The question here is which of 10 crystals of three elements has a band gap of 0.585 eV, to within 0.090 eV. I calculated the band gap of the candidates one after another with AM05, using VASP. Before these calculations, I had relaxed all structures with r2SCAN. I list below the mean atomic mass of each candidate, which is known in advance.

```
candidate  structure  mean atomic mass (u)
Ru3CN2          Amm2                    57
BaGa2Au3       P-3m1                   145
Pd5Pt3Mo4         C2                   125
Hf2InC      P6_3/mmc                   121
PdPtSi2       Pmn2_1                    89
GaInP2          P3m1                    62
Rb3Mo2Cl9   P6_3/mmc                    55
HfSnO4        Pmn2_1                    60
Nb2Pb4O9       P-3m1                    77
TiWO5             C2                    45
```

Within crystals of three elements, earlier calculations show that the band gap mostly moves against the mean atomic mass, such that a higher mean atomic mass means a smaller band gap. The search followed this trend. I began with Ru3CN2 and found a band gap of 0.000 eV. Since the result is below the target, the next candidate was TiWO5, with a lower mean atomic mass of 45 u. This gave 2.104 eV. Drawing a straight line through the two most recent points, I expect the target at a mean atomic mass of roughly 54 u. I therefore calculated Rb3Mo2Cl9, whose mean atomic mass of 55 u is the closest left, and obtained 0.551 eV. This matches the target of 0.585 eV within the tolerance, so the search ended here after three runs.